Calculations with r2SCAN in the unnamed code determine the share of Sn replaced by Pb at which the volume per atom of Sn (I4_1/amd) comes to 27.680 Å³, within 0.200 Å³. Runs can be performed at 0, 25, 50, 75 and 100 % and at no other setting.

Starting at 25 % gives 28.964 Å³. Too high, with no direction known from one run. A second run at 50 % gives 30.055 Å³.

Wrong direction. The next run, on the other side at 0 %, gives 27.611 Å³. The target 27.680 Å³ is met within the tolerance, which ends the search after three runs.

Below, the same runs appear in the order in which they were carried out.

| share replaced (%) | volume per atom (Å³) |
|---|---|
| 25 | 28.964 |
| 50 | 30.055 |
| 0 | 27.611 |